# On the choice of shear strain between [001] and [110] for a given band gap of YN (rock salt)

The question addressed is which shear strain between [001] and [110] brings the band gap of YN (rock salt) to 1.19 eV, within 0.01 eV. Answers are obtained from DSH calculations carried out in the unnamed plane-wave code. The crystal structures used in these calculations had previously been relaxed with HSE06. Calculations are available only at the following settings: 0, +1.12, +2.25 and +3.38 %.

The search begins at +1.12 %, where the result is 1.16 eV.

This is below the target, and a single run does not show in which direction to move. A second run is therefore made at 0 %, giving 1.19 eV.

This agrees with the target of 1.19 eV within the tolerance, and the search ends after two runs.